### Density of Zn2CdHgS4 (P3m1) as a function of biaxial strain in the (0001) plane

Calculations with Stillinger-Weber in LAMMPS are used to locate the biaxial strain in the (0001) plane at which the density of Zn2CdHgS4 (P3m1) equals 5.46 g/cm³ to within 0.01 g/cm³. Runs are available only at -3, -2, -1 and 0 %.

A first calculation at -1 % yields 5.40 g/cm³.

The last result is too low. Given that stretching a crystal usually lowers its density, the search continues with -3 %. The result there is 5.53 g/cm³.

The last two results, joined by a straight line, point to about -1.9 %. We run the nearest available setting, -2 %, and obtain 5.46 g/cm³.

The value falls inside the tolerance, and the search ends here.